The question was at which share of Cd replaced by Si the density of states near the Fermi level of TiCdNi (P-62m) would come to 0.933 states/eV per atom, with a tolerance of 0.020 states/eV per atom. Calculations with PBEsol in the unnamed code were used to answer it. Calculations were possible only at 0, 33.3, 66.7 and 100 %, so the search was restricted to these settings.

We started at 66.7 %, which gave 0.667 states/eV per atom. Because the value was too low and one run could not tell the direction, the next run was placed at 100 %. It gave 0.606 states/eV per atom. The result moved further from the target, so the search switched direction to 33.3 %, giving 0.770 states/eV per atom. Since the last step had not gone far enough, the next run was at 0 %. The result was 0.946 states/eV per atom. This was within the tolerance, and the search ended there. An interpolation between the runs gave about 2.5 % as the setting for exactly 0.933 states/eV per atom.